The search looks for the biaxial strain in the (0001) plane that brings the mean nearest-neighbour distance of Al3InAs2P2 (R3m) to 2.411 Å within 0.001 Å, using PET-MAD-S 1.6 calculations in UPET. Only the settings -2.25, -1.5, -0.75 and 0 % are available for runs.

Run 1 at 0 %: 2.419 Å. It is known that stretching a crystal usually moves its atoms apart. As the value so far is too high, -0.75 % is chosen next and yields 2.415 Å. A straight line through the last two runs reaches the target at about -1.50 %. The nearest available setting, -1.5 %, gives 2.409 Å. Between -1.5 % and -0.75 %, two neighbouring settings, the result passes 2.411 Å without either run falling within the tolerance. The best available setting is -1.5 %, with 2.409 Å, and a linear estimate puts the target at about -1.25 %.